### Volume per atom of B6PN5 (Cm) as a function of biaxial strain in the (001) plane

Target: a volume per atom of 7.16 Å³ ± 0.02 Å³ for B6PN5 (Cm). Parameter varied: biaxial strain in the (001) plane. Method: MACE-MPA-0, MACE. The available settings are limited to -2.4, -1.2, 0, +1.2 and +2.4 %, and each run uses one of these.

The first run is made at 0 % and gives 6.94 Å³. The current result is too low. It is known that stretching a crystal usually gives it more volume, so the search moves to +1.2 %, where the value is 7.04 Å³. The last two runs, joined by a straight line, place the target at about +2.6 %. At +2.4 %, the nearest setting available, the result is 7.15 Å³. The value is within the tolerance, which ends the search after three runs.